The strain normal to the plane of NiPd (R-3m) should reach -0.67 %, within 0.10 %. The biaxial strain in the (0001) plane needed for this is found by PBEsol calculations in VASP. Calculations are available only at -2, -1, +1 and +2 %.

Starting at +2 %, the result is -1.44 %. The value so far is too low. Since a crystal that is stretched in a plane usually gets thinner across it, the next setting is +1 %, which gives -0.73 %. The result meets the target of -0.67 % within tolerance, so the search stops here, after two runs.